Which of 9 films that contain tin has a work function of 4.5 eV, within 0.1 eV? The work function is calculated with PBEsol in SIESTA, one candidate at a time. Before starting, look at the mean nearest-neighbour distance of the candidates, which earlier calculations provide:

```
candidate         crystal structure                               film  mean nearest-neighbour distance (Å)
Ni2AuSn(110)                      –             9 Å, Sn at the surface                                2.606
PtSn(11-20)               NiAs type                              8.2 Å                                2.689
CoCuSn2(10-10)                P-3m1                              3.4 Å                                2.520
Ge3Sn3Br2(10-10)                  –  11 Å, H-capped, Br at the surface                                2.511
Au3Pd4Sn8(001)                    –            10 Å, Pd at the surface                                2.639
Au3Sn8Bi4(001)                    –            10 Å, Bi at the surface                                2.825
PtSn4(110)                     Ccce                              8.4 Å                                2.710
Li2AgSn(110)                  F-43m                              9.3 Å                                2.725
CoPdSn2(10-10)                P-3m1                             10.2 Å                                2.564
```

To pick the next candidate, we use a trend seen in earlier results for films that contain tin: a larger mean nearest-neighbour distance mostly comes with a smaller work function.

The search begins with Au3Sn8Bi4(001), whose work function is 3.8 eV. The result is too low, so the search moves to a smaller mean nearest-neighbour distance. For Au3Pd4Sn8(001), with 2.639 Å, the value is 4.5 eV. This crystal matches the target of 4.5 eV within the tolerance, so it is the one we were looking for.